## Finding the biaxial strain in the (0001) plane at which YGaN2 (P3m1) reaches a set mean nearest-neighbour distance

The mean nearest-neighbour distance of YGaN2 (P3m1) should reach 2.0540 Å within 0.0010 Å. The biaxial strain in the (0001) plane is varied to find the point. Method: PBE, program: CP2K 2026.2. Calculations can be done for -2.4, -1.2, 0, +1.2 and +2.4 % and for no other settings.

First setting 0 %. The value comes out as 2.0486 Å. Current value: too low. Since stretching a crystal usually moves its atoms apart, the search moves toward +2.4 %. The run at +2.4 % gives 2.0599 Å.

By a straight line through the last two results, the target lies near +1.1 %. +1.2 % is the closest setting available. It yields 2.0538 Å. The value is within the tolerance. The target was 2.0540 Å. Runs made: three runs.